Search among crystals that contain aluminium for a set estimated Vickers hardness

Which of these 11 crystals that contain aluminium has an estimated Vickers hardness of 3.7 GPa, within 0.1 GPa? We calculate the estimated Vickers hardness one candidate at a time, using PET-MAD-S 1.6 in UPET 0.3.1. From earlier calculations, the formation energy of every candidate is known. It is listed below.

```
candidate           formation energy (eV/atom)
AlGa2As2P (Imm2)                        -0.526
AlIn2Sb2P (I-4m2)                       -0.255
Al3AsP2 (P3m1)                          -0.690
Al3GaInAs5 (R3m)                        -0.516
Al2Ga3Sb3P2 (Imm2)                      -0.320
Al2GaIn4As7 (C2)                        -0.444
Al5Sb4P (Imm2)                          -0.321
Al6InAs6P (Imm2)                        -0.588
Al5Sb3As2 (R3m)                         -0.363
Al8As5P3 (Cm)                           -0.655
Al3B2Sb3As2 (R3m)                        0.056
```

In earlier results for crystals that contain aluminium, formation energy and estimated Vickers hardness mostly move in opposite directions. A higher formation energy points to a lower estimated Vickers hardness. The next candidate is picked on that basis.

Start: Al2GaIn4As7, with an estimated Vickers hardness of 4.7 GPa. Above target. Next candidate: AlIn2Sb2P, whose formation energy is higher at -0.255 eV/atom. Result: 3.7 GPa. This crystal fits the target 3.7 GPa. The search ends here, after two runs.